Among 15 crystals of space group R-3m, we look for a crystal whose formation energy equals −1.6798 eV/atom within 0.0700 eV/atom. Each candidate is calculated in turn with PBE in SIESTA 5.4.2.

The following table gives the mean atomic mass of each candidate, available before the search.

| candidate | mean atomic mass (u) |
|---|---|
| TaRu3 | 121 |
| Co3Ni3Cu2 | 60 |
| ScTlTe2 | 126 |
| AgAuPb6 | 194 |
| AgAu | 152 |
| Sc4InN5 | 36 |
| YGaN2 | 47 |
| Al2Co3Cu3 | 53 |
| ZrHf | 135 |
| ScZn2Al3O8 | 27 |
| NiIr3Si8 | 72 |
| Mg2SbBr | 63 |
| Ta2Nb3C5 | 70 |
| BaSnS2 | 80 |
| Li2NiAg4Pt | 87 |

For crystals of space group R-3m, earlier results link a higher mean atomic mass to a higher formation energy in most cases, which directs the search.

Starting with Li2NiAg4Pt, we find a formation energy of −0.0621 eV/atom.

This is too high, so we turn to a crystal with a lower mean atomic mass: ScZn2Al3O8, with 27 u, gives −2.6752 eV/atom.

The value falls short of the target, and we choose NiIr3Si8, whose mean atomic mass is higher at 72 u. It gives −0.4411 eV/atom.

A linear estimate from the last two points suggests a mean atomic mass near 47 u. The closest remaining candidate is YGaN2, at 47 u, giving −0.9847 eV/atom.

Being above the target, this points to a crystal with a lower mean atomic mass, and Sc4InN5, at 36 u, yields −1.6758 eV/atom.

This crystal is the one sought, and the search ends.